Adjusting the biaxial strain in the (001) plane to bring SiC (zinc blende) to a target in-plane stress

Search for the biaxial strain in the (001) plane that brings the in-plane stress of SiC (zinc blende) to 3.730 GPa, within 0.800 GPa, using PET-MAD-S 1.6+D3(BJ) calculations in UPET 0.3.1. Calculations are limited to the settings -2, -1, +1 and +2 %.

Began at -2 % and got -8.510 GPa. As the value is too low and more stretching needs more tensile stress, the search moves to +1 %. This gives 3.843 GPa.

That meets the target of 3.730 GPa within tolerance. No further runs needed. Interpolated between runs: 3.730 GPa exactly at roughly +0.97 %.